Let's search 13 crystals that contain iron for one whose Debye temperature comes to 413.5 K, within 6.0 K, calculating one candidate at a time with EAM in LAMMPS. What we have to start with is the mean atomic mass of each one:

```
candidate    structure  mean atomic mass (u)
FeNi2Mo2          C2/m                    73
Fe2Co5Ni        P4/mmm                    58
Fe2CoPd            R3m                    69
AlFeCo2        Heusler                    50
TiFe2Mo         P4/mmm                    64
Fe2CoNi2Pt3       Pmmm                   109
Fe2Ni3Pt3        P-4m2                   109
FeNi2Pd           Pmm2                    70
Fe5Ni2Pt3       P4/mmm                    98
Fe3W             Fm-3m                    88
Fe2Ni5Pt          Pmmm                    75
FeCoNi            Amm2                    58
FeCoNi            Pmm2                    58
```

We can lean on earlier results here. For crystals that contain iron, a higher mean atomic mass mostly comes with a lower Debye temperature.

The first candidate is AlFeCo2, and it gives 448.4 K.

That is too high, so a crystal with a higher mean atomic mass comes next: TiFe2Mo, with a mean atomic mass of 64 u. It gives 434.8 K.

Drawing a straight line through these two points, the target falls near a mean atomic mass of 86 u. Closest among the remaining crystals is Fe3W (88 u), which gives 417.0 K.

That matches 413.5 K, so the search ends here after three runs.